We look for a crystal among 12 crystals that contain cobalt with a longitudinal speed of sound of 5.74 km/s, to within 0.08 km/s. Each candidate is calculated separately, using MACE-MPA-0 in MACE. We already have the mean atomic mass for all candidates, as listed here.

| candidate | mean atomic mass (u) |
|---|---|
| CoPt3Si4 (I4mm) | 94.6 |
| Al3CoRh (P3m1) | 48.6 |
| Co3CuAg2 (P3m1) | 76.0 |
| InCoNi (P3m1) | 77.5 |
| ZrHfCo4Si4 (Cmmm) | 61.8 |
| Fe2CoNi (I4/mmm) | 57.3 |
| Co2NiPtB4 (Pm) | 51.9 |
| CoNiPtSi6 (Imm2) | 53.5 |
| MnAl5Co2Ni2 (P4/mmm) | 42.5 |
| Co2NiPd (R-3m) | 70.7 |
| Co7Rh (Amm2) | 64.4 |
| CoNi6Sn (P4/mmm) | 66.2 |

In earlier results for crystals that contain cobalt, the longitudinal speed of sound has mostly been lower where the mean atomic mass is higher, so the mean atomic mass serves as a guide for picking candidates. Our first calculation, for Fe2CoNi, gives a longitudinal speed of sound of 5.19 km/s. Too low, so we choose a lower mean atomic mass. The next candidate is MnAl5Co2Ni2 (42.5 u), which gives 6.69 km/s. A straight line through the last two results puts the target at a mean atomic mass of about 51.9 u. Of the candidates left, Co2NiPtB4 comes nearest (51.9 u), and it gives 6.11 km/s. The target lies below this result, so the search continues with CoNiPtSi6, which has a higher mean atomic mass of 53.5 u. It yields 5.72 km/s. Since this matches 5.74 km/s within the tolerance, the search ends with this crystal.